# Picking one of the crystals of two elements by its Young's modulus

The target is a Young's modulus of 317 GPa, with a tolerance of 10 GPa. There are 12 crystals of two elements to choose from. We calculate them one at a time, with LDA in GPAW.

For each candidate, the volume per atom has been calculated before. These values are collected below.

```
candidate    structure  volume per atom (Å³)
BN         zinc blende                 5.730
Si3Sn             R-3m                22.703
LaPd3       Cu3Au type                17.457
CeO2          fluorite                12.872
WO3          ReO3 type                13.328
GeC        zinc blende                11.719
WSe3         ReO3 type                28.554
NiAs2             C2/c                16.605
Li3Bi            Fm-3m                17.631
Sc2Se3           P-3m1                22.861
CeTe         CsCl type                26.360
SnS          rock salt                22.855
```

Here is a useful pattern from earlier results. Among crystals of two elements, the Young's modulus is mostly lower when the volume per atom is larger. This guides the search. First we calculate Si3Sn. The result is 117 GPa. The result is below what we want. We turn to NiAs2, which has a smaller volume per atom of 16.605 Å³. Its calculation gives 138 GPa. The target is higher than this. We move to a crystal with a smaller volume per atom. That is GeC, at 11.719 Å³. The result is 374 GPa. A straight line through the last two results puts the target at a volume per atom of about 12.899 Å³. Of the remaining candidates, CeO2 comes nearest (12.872 Å³), and it gives 229 GPa. This search ends without finding the wanted crystal. The results so far narrow the volume per atom down to a range. The search rule narrows it in the same way. That range runs from 11.719 Å³ to 12.872 Å³. No untried candidate has a volume per atom inside it. The closest we came was GeC, at 374 GPa.